Problem: find the pressure at which the density of TiO2 (I4_1/amd) reaches 4.08 g/cm³ within 0.01 g/cm³. The density is calculated with LDA in CP2K 2026.2. The set of permitted settings is restricted to 0, 1.5, 3 and 4.5 GPa.

A first calculation at 4.5 GPa returns 4.10 g/cm³. The setting 1.5 GPa is chosen next, since the value so far is too high and pressure raises the density. The calculation at 1.5 GPa gives 4.04 g/cm³. Assuming a straight line through the last two results, the target lies near 3.5 GPa. The run is made at the closest available setting, 3 GPa, and gives 4.07 g/cm³. The tolerance is met, and no further runs are needed. The search took three runs.